Which of 11 crystals that contain lanthanum has a formation energy of −3.46 eV/atom, within 0.10 eV/atom? To answer this, we calculated the formation energy of the candidates one at a time, with PBEsol in the unnamed plane-wave code. For each of the candidates, the mean nearest-neighbour distance is available from previous calculations, as shown below.

```
candidate,structure,mean nearest-neighbour distance (Å)
KLaScTaO6,P4mm,2.1266
LaTaO4,Pmn2_1,1.9613
LaPd5,P6/mmm,2.7312
LaLuSc2O6,I-42m,2.1095
LaGaAu,P6_3/mmc,2.8486
La2LuScO6,P3m1,2.2204
LaPd2Pt3,Cmmm,2.7420
LiLaSi,P6_3/mmc,2.8076
LaAl3O6,P3m1,1.9118
LaCeAl2Sn2,P-6m2,2.8553
La2AgAuSb4,P-4m2,3.0048
```

Among crystals that contain lanthanum, a larger mean nearest-neighbour distance has generally gone together with a higher formation energy in earlier results, so the search was steered accordingly.

We began with La2AgAuSb4 and obtained a formation energy of −0.80 eV/atom.

The result was too high. We therefore chose a candidate with a smaller mean nearest-neighbour distance, La2LuScO6 with 2.2204 Å, and obtained −3.43 eV/atom.

The search therefore stopped with this crystal as the one being looked for.